ZnFeTe2 (P-4m2): choosing the strain along [110] under uniaxial stress to obtain a given volume per atom

The question is at which strain along [110] under uniaxial stress the volume per atom of ZnFeTe2 (P-4m2) reaches 24.96 Å³, to within 0.01 Å³. Calculations with VASP at the rev-vdW-DF2 level are used to answer it. Calculations are, however, available only at 0, +1.2, +2.4 and +3.6 %, so the answer must be drawn from these settings alone.

The first run, at 0 %, gives 24.86 Å³. Because stretching a crystal usually gives it more volume, a value that is too low indicates which side of the range to explore. The next run, at +2.4 %, yields 25.05 Å³. On a linear estimate, the target should be met at approximately +1.3 %. The closest setting on offer is +1.2 %, and there the result is 24.96 Å³. As this is within the tolerance of the target, the search is complete, having required three runs in all.

All the runs discussed in this section are collected below, in order of execution.

```
strain (%)  volume per atom (Å³)
0                          24.86
2.4                        25.05
1.2                        24.96
```